At which biaxial strain in the (001) plane does the volume per atom of ZrCo2 (cubic Laves) reach 13.22 Å³, within 0.01 Å³? Calculations with PBEsol in GPAW 26.7.0 are used to find out. The available settings are limited to 0, +0.5, +1 and +1.5 %.

The first run, at 0 %, gives 13.15 Å³. The current value is too low. It is known that stretching a crystal usually gives it more volume, so +1 % is the sensible next setting. It gives 13.29 Å³.

A linear estimate from the last two runs points to about +0.50 %. The closest setting we can use is +0.5 %, and it gives 13.22 Å³. That falls within tolerance, which finishes the search in three runs.